# Locating a target change in volume per atom within indium-doped crystals

The question is which of 13 indium-doped crystals has a change in volume per atom equal to 2.56 % to within 0.10 %. Candidates are calculated one after another with MACE-MPA-0, using MACE 0.3.16. The candidates and their distance to the site's neighbours, as obtained in earlier calculations:

```
candidate,crystal structure,defect,mean distance to neighbours (Å)
CuAgHgI4,P222,"In-doped, cell of 28 atoms",2.909
GeNi2O4,spinel,"In-doped, cell of 28 atoms",2.169
SiC,wurtzite,"In-doped, cell of 36 atoms",2.142
MgZnO2,Cmmm,"In-doped, +1.6% biaxial strain in the (001) plane, cell of 32 atoms",2.099
ZrNbO4,P-4m2,"In-doped, −2.4% biaxial strain in the (001) plane, cell of 24 atoms",2.289
KAgMo2C2,P-6m2,"In-doped, cell of 24 atoms",3.062
CdCu2SnSe4,I-42m,"In-doped, cell of 32 atoms",2.634
Au5Sn,R32,"In-doped, cell of 24 atoms",2.980
Mo3Sn,Pm-3n,"In-doped, cell of 32 atoms",2.864
GaAlP2,Pmc2_1,"In-doped, cell of 32 atoms",2.537
MgGeP2,I-42d,"In-doped, cell of 40 atoms",2.592
MgMoO4,C2/m,"In-doped, cell of 24 atoms",2.181
ZnAl2O4,Cmcm,"In-doped, cell of 42 atoms",2.220
```

The choice is guided by earlier results for indium-doped crystals: in these, the change in volume per atom is mostly smaller where the distance to the site's neighbours is larger.

Run 1, In-doped KAgMo2C2: 0.33 %. Below target. Selecting a smaller distance to the site's neighbours: In-doped ZrNbO4, distance to the site's neighbours 2.289 Å, result 1.46 %. The value is too low. In-doped SiC, with its smaller distance to the site's neighbours of 2.142 Å, is calculated next and yields 2.61 %. This is the crystal that was looked for. No further candidates are examined.